### Worked exercise: setting the band gap of MgTiBi2O6 (R3) through the biaxial strain in the (0001) plane

We wanted to find the biaxial strain in the (0001) plane at which the band gap of MgTiBi2O6 (R3) came to 2.570 eV, within 0.005 eV, and answered this with LDA calculations in VASP 6.6.1. Only -1.6, -0.8, 0, +0.8 and +1.6 % were open to calculation, so the answer had to be chosen from among these values.

The search started with a run at +0.8 %, which gave 2.551 eV. As the first value was too low and its trend unknown, a second run was made at +1.6 %, which gave 2.500 eV. The last step went the wrong way, so the next run was made on the other side, at -0.8 %. It gave 2.582 eV. The results at -0.8 % and +0.8 % enclosed the target, so 0 % was chosen next. This gave 2.568 eV. The value was within the tolerance of the target, which ended the search. By interpolation, the setting for exactly 2.570 eV was about -0.114 %.